Using SevenNet-l3i5 in SevenNet 0.13.0, we calculate the longitudinal speed of sound of 15 crystals of two elements, one at a time, until we find one at 4.7 km/s within 0.2 km/s.

Here are the values of volume per atom for the candidates, known from earlier calculations.

| candidate | structure | volume per atom (Å³) |
|---|---|---|
| PtRu5 | R32 | 14.234 |
| V2C | CdI2 type | 10.964 |
| SnTe | rock salt | 32.961 |
| CoCu | P-3m1 | 11.461 |
| Ni4Ir5 | I4/mmm | 13.092 |
| YCu | CsCl type | 21.040 |
| Li11Co2 | I-43m | 16.473 |
| GaNi3 | Cu3Au type | 11.433 |
| SiC | wurtzite | 10.501 |
| MgO | P6_3mc | 12.300 |
| MgAu | CsCl type | 18.106 |
| Ta3Si | Pm-3n | 16.674 |
| Sn3N4 | P6_3/m | 17.376 |
| InSb | wurtzite | 36.577 |
| MgS | rock salt | 17.862 |

When choosing among crystals of two elements, it helps that a larger volume per atom has mostly gone with a lower longitudinal speed of sound in earlier results for such crystals. We let this guide the search. Starting with InSb, we find a longitudinal speed of sound of 3.1 km/s. That is too low, so next we take a crystal with a smaller volume per atom: YCu, whose volume per atom is 21.040 Å³. It gives 4.1 km/s. A linear estimate from the last two results suggests a volume per atom of roughly 11.718 Å³. CoCu, with 11.461 Å³, is the nearest candidate left, and its result is 5.5 km/s. From a straight line through the previous two results, the target should sit at a volume per atom near 16.935 Å³. The best match left is Ta3Si, whose volume per atom is 16.674 Å³, and it gives 4.8 km/s. The search ends with Ta3Si, whose result of 4.8 km/s meets the target of 4.7 km/s after four runs.